Goal: a band gap of 0.20 eV (tolerance 0.01 eV) for Zn5CdTe5Se (P3m1), by adjusting the biaxial strain in the (11-20) plane. Method: PBEsol in the unnamed code. The available settings are limited to 0, +0.8, +1.6 and +2.4 %, and I have no runs at any other value.

The first run, at +1.6 %, gave 0.27 eV. With the value too high and only one run done, I chose +0.8 % as a probe. It gave 0.35 eV. The linear estimate from the two latest runs is +2.30 %. Taking the nearest setting, +2.4 %, I obtained 0.20 eV. The result lies within the tolerance of the target, so no further runs are needed.